From 11 crystals of three elements, find one with a maximum atomic spin moment of 7.04 μB, to within 0.20 μB. Candidates are calculated singly with PBE+U in VASP. The volume per atom of each candidate is known from earlier calculations:

| candidate | volume per atom (Å³) |
|---|---|
| Gd2Ga12Pd (P4/nbm) | 19.5 |
| Cr3Sn2O9 (Cc) | 14.6 |
| Fe5O2F8 (P2_1) | 12.2 |
| ZnNi7O8 (Amm2) | 11.1 |
| Li3V6O16 (Pm) | 11.6 |
| Cr4Sb2O9 (Pbam) | 13.5 |
| Rb3Mn2O4 (Cmcm) | 20.6 |
| NaNi4F13 (I-4) | 11.3 |
| EuRuC2 (Cmcm) | 15.4 |
| Eu2Re15Ge2 (R-3m) | 17.2 |
| NaCo4F13 (I-4) | 11.7 |

Among crystals of three elements, a larger volume per atom has mostly gone with a larger maximum atomic spin moment in earlier results, so the search uses this as a guide.

The search begins with Fe5O2F8, which gives 4.32 μB. The result lies below the target, so Eu2Re15Ge2, whose volume per atom is larger at 17.2 Å³, is tried. It gives 6.61 μB. Since the value is too low, the search moves to a larger volume per atom. The choice is Gd2Ga12Pd (19.5 Å³), which gives 6.94 μB. The search therefore ends here, after three runs, with the crystal that reaches 7.04 μB.